For V3Sb2 (R-3m), the share of Sb replaced by Bi is sought at which the formation energy equals 0.06 eV/atom to within 0.01 eV/atom. Each run uses PBEsol in VASP. The available settings are limited to 0, 25, 50, 75 and 100 %.

The first run, at 50 %, gives -0.01 eV/atom. This lies below the target, and the direction is not yet known. The second run, at 100 %, gives 0.12 eV/atom. The last two runs, joined by a straight line, point to about 77 %. At 75 %, the nearest available setting, the result is 0.06 eV/atom. With this result inside the tolerance, the search is complete after three runs.